Screening crystals that contain mercury by density

Which of 10 crystals that contain mercury has a density of 3.6 g/cm³, within 0.6 g/cm³? To find out, I calculated the density with LDA in VASP for one candidate after another. Each candidate is listed below with its mean atomic mass, known in advance.

```
candidate           mean atomic mass (u)
HgPt3 (Cu3Au type)                196.46
HgTe (rock salt)                  164.09
Na3Hg (I4/mmm)                     67.39
HgTe (P6_3/mmc)                   164.09
HgS (P3_221)                      116.33
HgTe (wurtzite)                   164.09
HgCdSe2 (P-4m2)                   117.74
ZnHg3 (Cu3Au type)                166.79
Rb3Hg (Fm-3m)                     114.25
HgW (WC type)                     192.22
```

The choice of candidates follows earlier results for crystals that contain mercury: there, those whose mean atomic mass is higher mostly have a density that is higher as well. The first candidate was HgCdSe2. Its density came out as 7.0 g/cm³. The value lies above the target, so I went on to Rb3Hg, whose mean atomic mass is lower (114.25 u). It gave 4.0 g/cm³. Since this result is within the tolerance, I stopped here. This is the crystal the search was for.